We ask at which biaxial strain in the (0001) plane the mean nearest-neighbour distance of ZnCoSO (P3m1) reaches 2.0345 Å, within 0.0010 Å. PBEsol calculations in VASP answer this. Calculations are available only at -2.4, -1.2, 0, +1.2 and +2.4 %.

We start at 0 %. This gives 2.0413 Å. The value so far is too high. Since stretching a crystal usually moves its atoms apart, the next run uses −1.2 %. It gives 2.0343 Å. This value is close enough to 2.0345 Å. The search is complete after two runs. An interpolation between the runs places exactly 2.0345 Å at about −1.17 %.